The biaxial strain in the (001) plane required for a chosen density in Ge5Sn3C2 (Imm2)

Find the biaxial strain in the (001) plane for which the density of Ge5Sn3C2 (Imm2) is 5.464 g/cm³, to within 0.020 g/cm³. The density comes from PBE calculations in VASP. The available settings are -3, -1.5, 0, +1.5 and +3 %. There are no runs at any other setting.

First run, at 0 %: 5.633 g/cm³. The value so far is too high. Since stretching a crystal usually lowers its density, the next setting to try is +1.5 %, on the side that this points to. It gives 5.542 g/cm³. On a straight line through the last two results, the target sits at about +2.8 %. At +3 %, the nearest setting, we get 5.457 g/cm³. This lies within the tolerance of the target, and the search is done.